In this exercise we look for the strain along [001] under uniaxial stress at which BaCu2O2 (I4_1/amd) has a mean nearest-neighbour distance of 1.990 Å, within 0.001 Å. The calculations are done with PBEsol in Quantum ESPRESSO 7.5. We are restricted to the settings 0, +1, +2 and +3 %, and no other runs can be performed.

A first calculation at 0 % yields 1.980 Å. So far the value is too low. Since stretching a crystal usually moves its atoms apart, the next setting should lie on the side that corrects this, and we therefore try +2 %, which gives 1.994 Å. If the last two results are joined by a straight line, the target falls at about +1.4 %. We calculate at +1 %, the available setting nearest to it, and get 1.987 Å. The search therefore ends without a setting that satisfies the tolerance. Between the neighbouring settings +1 % and +2 % the result passes through the target of 1.990 Å, but neither run lands close enough to it. The best we can offer is +1 %, with 1.987 Å. Interpolating linearly between the two results, we would expect to reach the target at about +1.4 %.